Target for Cs2PtCl6 (Fm-3m): minimum direct gap of 3.046 eV, tolerance 0.020 eV. The setting varied is pressure. Calculations use HSE06@PBE in GPAW 26.7.0. These calculations start from structures relaxed with PBEsol. We can compute at 0, 1, 2, 3 and 4 GPa, and at no setting in between.

At 0 GPa the result is 3.391 eV. Starting at an end of the range gave a value that was too high. That leaves settings on one side only. The next run uses 2 GPa and gives 3.141 eV. Drawing a line through the last two results gives about 2.8 GPa. At 3 GPa the result is 3.048 eV. This is within tolerance of the target, so the search ends.